Searching over the biaxial strain in the (001) plane for a target band gap in AlAs (zinc blende)

In this example we ask at which biaxial strain in the (001) plane the band gap of AlAs (zinc blende) reaches 1.39 eV, within 0.01 eV. We answer the question with calculations using PBE+D3 in SIESTA. In the present case, a calculation can be run at -3, -2, -1 and 0 % only.

At 0 %, the calculated value is 1.56 eV. Since the first run sat at the edge of the available settings and its value was too high, the remaining settings all lie on one side. Of these, -1 % is tried next and gives 1.48 eV. Assuming a straight line through the two most recent points, we expect the target at about -2.1 %. The run at -2 %, the nearest available setting, gives 1.39 eV. This is within the tolerance of the target, so the search ends here after three runs.